A bulk modulus to order: picking from crystals that contain silver

Which of 12 crystals that contain silver has a bulk modulus of 119 GPa, within 8 GPa? To find out, the bulk modulus is calculated with r2SCAN in the unnamed code, one candidate at a time.

The following table lists the formation energy of the candidates, known from earlier calculations.

```
candidate     structure  formation energy (eV/atom)
AgIr2W           P4/mmm                      0.0078
Ag4Br3Cl          P-43m                     -0.5338
ZnAg2SiSe4          I-4                     -0.4707
Ta3AgPtW3          Pmmm                      0.0718
AgMo3            P4/mmm                      0.4709
AlNi2AgTe4        I-42m                     -0.1776
AgPt2Ru            P3m1                      0.1726
Li4CuAg3S4        I-42m                     -0.7921
TiAlAg2          P4/mmm                     -0.0324
ZrAg             P4/mmm                      0.0009
MgAg2       cubic Laves                     -0.0514
TlAgTe             Pnma                     -0.2621
```

Earlier results for crystals that contain silver show that those with a higher formation energy mostly have a higher bulk modulus. This guides the choice of the next candidate. First up is MgAg2, which gives 79 GPa. Since the result is too low, the search turns to Ta3AgPtW3, whose formation energy is higher at 0.0718 eV/atom. Its result is 251 GPa. A straight-line estimate from the last two runs calls for a formation energy of around -0.0227 eV/atom. Next comes TiAlAg2, the nearest remaining candidate at -0.0324 eV/atom, which gives 115 GPa. This crystal meets the target, and the search stops here.